ZrN (rock salt): steering its density with the biaxial strain in the (001) plane

Which biaxial strain in the (001) plane brings the density of ZrN (rock salt) to 6.92 g/cm³, give or take 0.03 g/cm³? Runs with SCAN in VASP settle it. The available runs cover -3, -1.5, 0, +1.5 and +3 % and nothing in between.

The search opens at 0 %, where the result is 7.25 g/cm³. So far the result is too high, and stretching a crystal usually lowers its density. That points the search toward +1.5 %, where the value becomes 7.09 g/cm³.

Drawing a straight line through the last two points puts the target near +3.1 %. The closest setting we can use is +3 %, and it yields 6.93 g/cm³. This lies close enough to the target to end the search.